At which pressure does the mean nearest-neighbour distance of TaNbN2 (Pmm2) come to 2.2149 Å, within 0.0005 Å? Calculations with MACE-MPA-0 in MACE 0.3.16 give the answer. Keep in mind that runs exist for 0, 1.5, 3 and 6 GPa only.

At 0 GPa, the first run gives 2.2203 Å. We know that pressure usually brings the atoms closer together. With the value too high, the next run uses 3 GPa and gives 2.2152 Å. The result lies within the tolerance, and no further runs are needed.